**A chosen transverse strain for W2MoSi6 (C222), reached by varying the strain along [100] under uniaxial stress**

The aim is to find the strain along [100] under uniaxial stress at which W2MoSi6 (C222) has a transverse strain of -0.22 %, to within 0.03 %. The runs use PET-OMAD-S in UPET. The choice is limited to -1.5, -0.75, +0.75 and +1.5 %. Settings in between can't be run.

The search begins at +1.5 %, with a result of -0.31 %. So far the result is too low. We know that a crystal that is stretched in one direction usually shrinks across it. That points to -0.75 %, which gives 0.17 %. A linear estimate from the last two points puts the target near +1.08 %. We run the closest available setting, +0.75 %, and get -0.16 %. No available setting hits -0.22 %. It lies between the results of the neighbouring settings +0.75 % and +1.5 %, and both miss the tolerance. Closest is +0.75 % at -0.16 %. By linear interpolation, the target would be reached at about +1.05 %.